ZrO2 (P2_1/c): determination of the biaxial strain in the (001) plane that yields a specified minimum direct gap

This section determines the biaxial strain in the (001) plane required for ZrO2 (P2_1/c) to reach a minimum direct gap of 3.588 eV within 0.006 eV. All runs were performed in VASP 6.6.1 at the AM05 level. These calculations start from structures relaxed with a different method, PBE. The runs are restricted to the settings 0, +0.75, +1.5 and +2.25 %.

Starting at 0 % gave 3.670 eV.

A value that was too high was obtained with the first run, which used an extreme setting. Settings on one side only are left to be tried. +0.75 % was run next and yielded 3.627 eV.

A linear estimate from the last two results places the target near +1.43 %. The closest available setting is +1.5 %, which gave 3.588 eV.

The target of 3.588 eV is thereby met within the tolerance, and the search was stopped.